Goal: find the share of Nb replaced by Ta at which the density of NbP (I4_1md) equals 9.2 g/cm³ to within 0.2 g/cm³. Method: LDA calculations in SIESTA. For this question, the set of allowed settings is fixed: 0, 25, 50, 75 and 100 %.

Starting at 100 %, the calculation gives 11.6 g/cm³. The result of the first run, made at the edge of the range of settings, was above the target. This leaves settings on one side only. Of these, 75 % is run next, with the result 10.4 g/cm³. A linear estimate from the last two runs puts the target near 50 %. We use the closest available setting, 50 %. It gives 9.1 g/cm³. The value is close enough to the target of 9.2 g/cm³, so no further run is needed.